# A target volume per atom among crystals that contain sulfur

Among 13 crystals that contain sulfur, we look for one whose volume per atom is 22.895 Å³, allowing 0.500 Å³. Each candidate's volume per atom is calculated in turn using rVV10 in the unnamed plane-wave code. For each candidate, the mean atomic mass is known in advance, as the following table shows.

```
candidate           mean atomic mass (u)
Hg3BiSbS2Cl8 (Cm)                   85.3
Mo4Se7S (Pm)                        80.7
Sn2Te3S (Fmm2)                     108.7
NiPS4 (C2/m)                        36.3
C4S3F4 (P-1)                        20.0
Cd3Sn3Te3SeS2 (Cm)                 101.6
BiTeS2 (C2)                        100.2
CdSnS2 (P4/mmm)                     73.8
Bi3SbSe4S2 (Pm)                    112.9
ZrTiSe2S2 (P3m1)                    60.2
MnSbS3 (R-3)                        54.6
Bi4Te3S3 (C2/m)                    131.5
WSeS (R3m)                          98.3
```

Since earlier results for crystals that contain sulfur show that a higher mean atomic mass mostly comes with a larger volume per atom, we choose the next candidate with this in mind.

The search starts with NiPS4, for which the result is 19.494 Å³.

The value is too low. A higher mean atomic mass should help, so we take MnSbS3, whose mean atomic mass is 54.6 u, and obtain 21.157 Å³.

The linear estimate from the last two results is a mean atomic mass of roughly 73.7 u. Among those left, CdSnS2, at 73.8 u, is nearest, and its calculation gives 23.243 Å³.

This is the crystal we were looking for, so the search ends here after three runs.